Which of 10 crystals that contain germanium has an effective electron mass of 0.167 mₑ, within 0.010 mₑ? We calculate the effective electron mass for one candidate at a time, using r2SCAN in the unnamed plane-wave code.

We already have the minimum direct gap for each candidate from earlier calculations. Here they are.

```
candidate             minimum direct gap (eV)
ZnGeO2 (R-3m)                             0.9
ZnAg2GeTe2Se2 (P1)                        0.5
Ge2N2O (Cmc2_1)                           3.5
MgGeN2 (P3m1)                             0.6
Ge2Sn3O10 (Cmmm)                          1.8
SiGeO4 (C222_1)                           5.2
Ge2SnN4 (R3m)                             1.5
BaSr2MgGe2O8 (P-3m1)                      4.7
ZrHfGe2O8 (I-4)                           4.9
GeSnTeSe (R3m)                            0.6
```

I used a trend from earlier results for crystals that contain germanium. In these, a larger minimum direct gap mostly comes with a larger effective electron mass.

1. First we calculate ZrHfGe2O8. It gives 1.037 mₑ.
2. That value is too high. We move to a smaller minimum direct gap and take ZnAg2GeTe2Se2, whose minimum direct gap is 0.5 eV. The result is 0.079 mₑ.
3. From the last two results, a straight line suggests a minimum direct gap near 0.9 eV. We take ZnGeO2, whose minimum direct gap is 0.9 eV. The result is 0.396 mₑ.
4. This is too high. So we pick a crystal with a smaller minimum direct gap: MgGeN2, with 0.6 eV. It gives 0.163 mₑ.

The value is close enough to 0.167 mₑ. This crystal is the answer.